At which pressure does the volume per atom of Au (fcc) reach 17.0 Å³, within 0.1 Å³? Calculations with r2SCAN in GPAW answer this. Calculations can be run at 0, 4, 8 and 16 GPa and at no other settings.

The search starts at 0 GPa with a result of 17.8 Å³.

So far the value is too high. Given that pressure lowers the volume per atom, 8 GPa is run next and produces 17.0 Å³. This is within the tolerance, so the search ends.